Selecting one of the crystals of space group R-3m that contain tellurium by its maximum zone-centre phonon frequency without LO shift

Our task is to find, among 10 crystals of space group R-3m that contain tellurium, a crystal whose maximum zone-centre phonon frequency without LO shift equals 186.61 cm⁻¹ within 3.00 cm⁻¹. Calculations with PET-OMat-S+D3(BJ) in UPET are carried out for one candidate at a time.

Earlier calculations provide the mean nearest-neighbour distance for every candidate. These values are collected below.

| candidate | mean nearest-neighbour distance (Å) |
|---|---|
| As2Te2Se | 2.80 |
| Sb4Te5Se | 3.01 |
| Bi2Te3 | 3.10 |
| Sb2Te2Se | 2.98 |
| MnBi2Te2Se2 | 2.87 |
| Sb2Te3 | 3.03 |
| Bi2TeS2 | 2.85 |
| CsPt2Te3 | 2.78 |
| As2Te2S | 2.75 |
| Sb2TeSe2 | 2.88 |

For crystals of space group R-3m that contain tellurium, earlier results indicate that the maximum zone-centre phonon frequency without LO shift is mostly lower where the mean nearest-neighbour distance is larger. The choice of candidate is guided accordingly. The first candidate is Sb2Te3. Its maximum zone-centre phonon frequency without LO shift comes out as 161.21 cm⁻¹. The result falls short of the target. We therefore turn to Sb2Te2Se, whose mean nearest-neighbour distance is smaller at 2.98 Å, and obtain 180.46 cm⁻¹. Too low a value calls for a smaller mean nearest-neighbour distance. The next candidate is Sb2TeSe2, at 2.88 Å, and it yields 180.65 cm⁻¹. As the result is too low, we proceed to MnBi2Te2Se2, whose mean nearest-neighbour distance of 2.87 Å is smaller. The calculation gives 161.75 cm⁻¹. Contrary to the guide, the value for MnBi2Te2Se2 departs from the target. The mean nearest-neighbour distance does not account for everything, and the search is continued. Since the value is too low, the next candidate should have a smaller mean nearest-neighbour distance. We choose CsPt2Te3 (2.78 Å), which gives 186.40 cm⁻¹. This crystal is therefore the one sought, and the search ends here.